Finding the share of I replaced by Br that gives RbAuI3 (C2/m) a chosen formation energy

Calculations in GPAW with PBEsol are used here. They should find the share of I replaced by Br at which RbAuI3 (C2/m) reaches a formation energy of −0.875 eV/atom, within 0.007 eV/atom. Each run must use one of the listed settings. These are 0, 33.3, 66.7, 83.3 and 100 %.

The first run, at 83.3 %, gives −0.958 eV/atom. Too low, then. With one run, the direction is not yet clear. We try 100 % next and get −0.977 eV/atom. A straight line through the last two runs reaches the target near 10 %. The closest available setting is 0 %. It gives −0.855 eV/atom.

The target lies between the results at 0 % and 83.3 %. So 66.7 %, between the two, comes next. It gives −0.938 eV/atom. Results at 0 % and 66.7 % bracket the target. We try 33.3 %, which lies between them, and get −0.892 eV/atom. So no available setting works. The neighbours 0 % and 33.3 % bracket −0.875 eV/atom, but both results fall outside the tolerance. 33.3 % is closest, with −0.892 eV/atom. A straight line through the two results meets the target at roughly 18 %.